# Effective electron mass of crystals of space group C2/m: search for a target value

Among 8 crystals of space group C2/m, one with an effective electron mass of 0.550 mₑ, to within 0.010 mₑ, is sought. Each candidate is calculated in turn with optB88-vdW in SIESTA. The crystal structures were relaxed beforehand with r2SCAN.

For each candidate, the band gap is known from earlier calculations:

```
candidate     band gap (eV)
Y6ScInN8               0.53
YScInN3                0.91
Sc2Ga2InN5             1.92
Y6Sc4GaInN12           0.49
YScAlN3                0.38
YScGaN3                0.70
Y2Sc2InN5              0.78
Sc2Al2InN5             1.79
```

Among crystals of space group C2/m, a larger band gap has mostly gone with a larger effective electron mass in earlier results. The search uses this to pick the next candidate.

Y6Sc4GaInN12 comes first and gives an effective electron mass of 0.261 mₑ. The result falls short of the target. Sc2Ga2InN5, whose band gap is larger at 1.92 eV, follows and gives 0.548 mₑ. This is the crystal that was looked for, and the search ends.